# Identification of a crystal with a prescribed formation energy among crystals of the Cu3Au type that contain tin

Which of 8 crystals of the Cu3Au type that contain tin has a formation energy of 0.201 eV/atom, to within 0.020 eV/atom, is determined by calculating one candidate after another with r2SCAN in GPAW.

Earlier calculations provide the volume per atom of every candidate, as summarised in the table below.

| candidate | volume per atom (Å³) |
|---|---|
| LaSn3 | 27.62 |
| YSn3 | 25.87 |
| Mg3Sn | 22.07 |
| Zn3Sn | 17.64 |
| CaSn3 | 26.58 |
| Nb3Sn | 18.69 |
| Pt3Sn | 16.39 |
| AuSn3 | 24.44 |

Earlier results for crystals of the Cu3Au type that contain tin show that those with a larger volume per atom mostly have a lower formation energy. This was used to guide the choice of candidates.

A first calculation is performed for CaSn3 and yields a formation energy of -0.344 eV/atom. As the value falls short of the target, a candidate with a smaller volume per atom is chosen, namely Zn3Sn (17.64 Å³), which yields 0.198 eV/atom. As this value lies within the tolerance of the target, the search among the crystals was concluded with this candidate.